Locating a target formation energy among crystals of space group P2

We want to find, among 12 crystals of space group P2, one whose formation energy is −2.2389 eV/atom to within 0.0900 eV/atom. Each candidate is calculated in turn with PBEsol in the unnamed code.

The mean atomic mass of each candidate is already known and is listed below.

| candidate | mean atomic mass (u) |
|---|---|
| GaCuW2O8 | 52 |
| Al2Ga2SbAs2P | 62 |
| Cu5Au5Sn2 | 128 |
| Ta3Mo3C4N2 | 76 |
| MgZrTa2O8 | 50 |
| HfMn3Fe3Si6 | 52 |
| SnCO4 | 32 |
| MgMnW2O8 | 48 |
| GeCO4 | 25 |
| SiCO4 | 17 |
| Na6WPbO8 | 41 |
| GaSn2 | 102 |

In earlier results for crystals of space group P2, the mean atomic mass and the formation energy mostly rise together, those with a higher mean atomic mass having a higher formation energy. We follow this trend in choosing.

The first candidate is GaCuW2O8, and its formation energy comes out as −1.8878 eV/atom. The result is too high. Following the rule of thumb, we pick MgMnW2O8, which has a lower mean atomic mass of 48 u, and obtain −2.2428 eV/atom. This is the crystal that was sought, so the search ends here.